Question: at which biaxial strain in the (100) plane does the density of TiSO5 (Pnma) reach 2.795 g/cm³, within 0.006 g/cm³? We answer it with calculations using PET-OMAD-S in UPET 0.3.1. The available settings are -1.6, -0.8, 0, +0.8 and +1.6 %. There are no runs at any other setting.

At 0 %, the result is 2.763 g/cm³. We know that stretching a crystal usually lowers its density. With the current value too low, that points to -0.8 %, and the run there gives 2.792 g/cm³. This lies within the tolerance of the target, and the search is done.